Using PBEsol in VASP 6.6.1, we look for the pressure at which AlGaCO (R3m) has a maximum zone-centre phonon frequency without LO shift of 718.57 cm⁻¹, give or take 4.00 cm⁻¹. The available settings are 0, 5, 10 and 20 GPa. Calculations at any other setting cannot be requested.

The first run, at 0 GPa, gives 694.52 cm⁻¹. Since the first run already sat at one end of the range and fell short, the search can only continue in one direction. The next run uses 5 GPa and returns 716.97 cm⁻¹. The result is within the tolerance, which ends the search.